At what biaxial strain in the (001) plane does InCuSe2 (P-4m2) reach a volume per atom of 24.29 Å³, to within 0.03 Å³? I run WC calculations in GPAW 26.7.0 to answer that. I can run the calculations at -2, -1, 0, +1 and +2 % and at no other settings.

My first run is at 0 %. It gives 24.15 Å³. The value so far is too low. Since stretching a crystal usually gives it more volume, I move to +2 %, which gives 24.43 Å³. The linear estimate from the last two runs puts the target at about +1.0 %. At +1 %, the closest setting I can use, the value is 24.30 Å³. This lies within the tolerance, so I stop the search.